Calculations with PBEsol in the unnamed plane-wave code locate the biaxial strain in the (100) plane that brings the density of BaSrO4 (Cmmm) to 5.402 g/cm³, within 0.008 g/cm³. Results are available solely for -1, -0.5, 0, +0.5 and +1 %.

Run one, at 0 %, gives 5.357 g/cm³.

It is known that stretching a crystal usually lowers its density. As the value obtained so far is too low, -0.5 % is chosen next and yields 5.397 g/cm³.

The target of 5.402 g/cm³ is thus met within the tolerance.